## Finding the right strain along [001] under uniaxial stress for a chosen transverse strain in SrZrTiPbO6 (Pmm2)

Calculations with PET-MAD-S 1.6, run in UPET, are used to find the strain along [001] under uniaxial stress that brings the transverse strain of SrZrTiPbO6 (Pmm2) to −0.384 %, allowing 0.070 % either way. Any answer has to come from a short list, since runs are available at -3, -1.5, +1.5 and +3 % and nowhere in between.

We begin at +3 %, which yields −0.689 %. Because a crystal that is stretched in one direction usually shrinks across it, a value that is too low points towards +1.5 %. Running that setting yields −0.346 %. The result is within the tolerance, so the search finishes after two runs.